Search over biaxial strain in the (110) plane for a target volume per atom in Sn (diamond)

The target is a volume per atom of 34.857 Å³ ± 0.050 Å³ for Sn (diamond). The biaxial strain in the (110) plane is varied, and each setting is evaluated with mBEEF in VASP. Runs can be carried out at -1, -0.5, 0, +0.5 and +1 % and at no other settings.

An initial calculation at -1 % resulted in 34.721 Å³.

As the result is too low and stretching a crystal usually gives it more volume, the search was moved accordingly. With -0.5 %, 34.979 Å³ was obtained.

It was found that 34.857 Å³ falls between the results for -1 % and -0.5 %, which are neighbouring settings, while neither result is within the tolerance. The search was therefore ended without a match. -0.5 % is the closest, at 34.979 Å³. A linear estimate places the target at about -0.74 %.